### Biaxial strain in the (001) plane required for a chosen volume per atom in KTaO3 (cubic perovskite)

Target: a volume per atom of 12.7 Å³ for KTaO3 (cubic perovskite), to within 0.1 Å³, by varying the biaxial strain in the (001) plane. Calculations were done with PBE in GPAW 26.7.0. We can carry out calculations at -2, -1, 0, +1 and +2 %, and at no other settings.

At 0 % the result is 13.1 Å³. At this stage the value is too high. Given that stretching a crystal usually gives it more volume, the next setting is -1 %, at 12.9 Å³.

From the last two runs, a linear estimate gives roughly -2.0 %. The run at -2 %, the closest available, yields 12.7 Å³. That is within the tolerance of the target, so the search stops here.